Here the goal is a mean nearest-neighbour distance of 2.4990 Å, to within 0.0200 Å, among 10 crystals that contain manganese. I did the calculations one by one with SevenNet-0 in SevenNet 0.13.0. For each candidate I already had the mean atomic mass, shown in this table.

| candidate | mean atomic mass (u) |
|---|---|
| MnRuSn4 (I422) | 105.14 |
| SrMnCuAs2 (I-4m2) | 71.19 |
| ZrHfMn4 (P6_3mc) | 81.58 |
| ZrMnO3 (R3c) | 38.83 |
| MnHO2 (Pmn2_1) | 21.99 |
| MnFeCo6 (P4/mmm) | 58.05 |
| MnCu2GeTe4 (I-42m) | 95.63 |
| MnCuSe2 (R-3m) | 69.11 |
| Mn3ZnGe2 (P6/mmm) | 62.58 |
| MnCo6Pt (P4/mmm) | 75.45 |

In earlier results for crystals that contain manganese, the ones with a higher mean atomic mass mostly had a larger mean nearest-neighbour distance, which is what I used here.

First I calculated MnRuSn4 and got 2.8320 Å. Since the value is too high, the next choice is ZrHfMn4, whose mean atomic mass is lower at 81.58 u. The result is 2.5833 Å. Fitting a straight line to the last two results, the target should be at a mean atomic mass of roughly 73.59 u. The closest remaining candidate is MnCo6Pt (75.45 u), which gives 2.5128 Å. This crystal is the one I was searching for.